Calculations with r2SCAN, performed with VASP, are used to establish at which pressure the lattice parameter a of K3NaCrCl6 (R-3m) comes to 12.563 Å within 0.080 Å. The settings open to calculation are restricted to 0, 2, 4 and 8 GPa.

A first calculation is made at 0 GPa, giving 12.709 Å. Because the current result is too high and pressure usually shortens the lattice parameters, the search proceeds to 4 GPa. The value found there is 12.074 Å. As the target lies between the results for 0 GPa and 4 GPa, the setting 2 GPa is taken in between, where 12.321 Å is obtained. Between 0 GPa and 2 GPa, which are adjacent among the available settings, the result passes through the target of 12.563 Å. Neither setting, however, gives a value within the tolerance. The nearest value, 12.709 Å, is found at 0 GPa, and a straight line between the two results meets the target at about 0.8 GPa.